Among 13 crystals of space group Pm-3m that contain oxygen I want to find one with a bulk modulus of 153.9 GPa, within 5.0 GPa. The bulk modulus is computed with PET-OMAD-S in UPET for one candidate after another. Here is the volume per atom of each candidate, as found in earlier calculations.

| candidate | volume per atom (Å³) |
|---|---|
| Sr4SeO3 | 20.781 |
| Na8SO3 | 16.323 |
| Ca4SeO3 | 17.080 |
| TaO | 12.234 |
| Sr3SnO | 26.386 |
| Sc3GaO | 15.889 |
| Mg3CdO4 | 10.620 |
| Sc3AlO | 16.331 |
| Sc3InO | 16.925 |
| Mg4SeO3 | 12.584 |
| Na8Se3O | 22.785 |
| Zn3CdO4 | 10.692 |
| Ca4S3O | 20.462 |

I rely on a pattern seen earlier for crystals of space group Pm-3m that contain oxygen: those with a larger volume per atom mostly show a lower bulk modulus.

1. Starting with Sr4SeO3, I get 64.4 GPa.
2. That is too low, so I turn to a crystal with a smaller volume per atom: Sc3GaO, at 15.889 Å³. It gives 106.7 GPa.
3. The value falls short, so I look for a smaller volume per atom and pick Mg4SeO3, at 12.584 Å³. Its result is 109.2 GPa.
4. The result is too low. The next candidate should have a smaller volume per atom, so I take Mg3CdO4, with 10.620 Å³, and obtain 153.2 GPa.

This is close enough to the target of 153.9 GPa, so I stop here with this crystal after four runs.